### Target bulk modulus of BaSe (rock salt): scan over pressure

We searched for the pressure that brought the bulk modulus of BaSe (rock salt) to 47 GPa, within 1 GPa, using PBEsol calculations in VASP. Runs could be carried out only at 0, 1.5, 3 and 6 GPa.

We started at 0 GPa, which gave 40 GPa. The opening run sat at one end of the range of settings, and its result was too low. That left settings on one side only, and the run at 3 GPa that followed gave 53 GPa. A linear estimate from the last two runs put the target at about 1.6 GPa, so we ran at 1.5 GPa, the closest setting available. It gave 47 GPa. This was within the tolerance, and the search ended there.